The strain along [001] under uniaxial stress is sought at which the transverse strain of Ba2TiSnO6 (Fm-3m) reaches 0.53 %, within 0.05 %. This is answered by calculations with PBEsol in VASP. Only the settings -2, -1, +1 and +2 % are available for runs.

The first run is made at +1 %. It gives -0.25 %. The present value is too low. The side to search is set by a known relation: a crystal that is stretched in one direction usually shrinks across it. Accordingly -2 % is used. It yields 0.54 %. This is within the tolerance, and the search ends. If the runs are interpolated, 0.53 % is reached at about -1.96 %.